This search targets a mean nearest-neighbour distance of 2.4080 Å, within 0.0007 Å, for Al3AsP2 (P3m1). The variable is the biaxial strain in the (0001) plane, and PBE calculations in Quantum ESPRESSO 7.5 supply each value. We restrict the runs to 0, +0.8, +1.6 and +2.4 %, and no intermediate settings are computed.

Starting at 0 %, we find 2.3981 Å. The current result is too low, and stretching a crystal usually moves its atoms apart. The next run therefore uses +0.8 % and yields 2.4028 Å.

The two most recent runs define a straight line that meets the target at about +1.69 %. The run at +1.6 %, the nearest available setting, gives 2.4075 Å. This meets the target of 2.4080 Å within the tolerance, so no further runs are needed.

The runs discussed above appear in order in the following table.

\begin{tabular}{lr}
\hline
strain (\%) & mean nearest-neighbour distance (Å) \\
\hline
0 & 2.3981 \\
0.8 & 2.4028 \\
1.6 & 2.4075 \\
\hline
\end{tabular}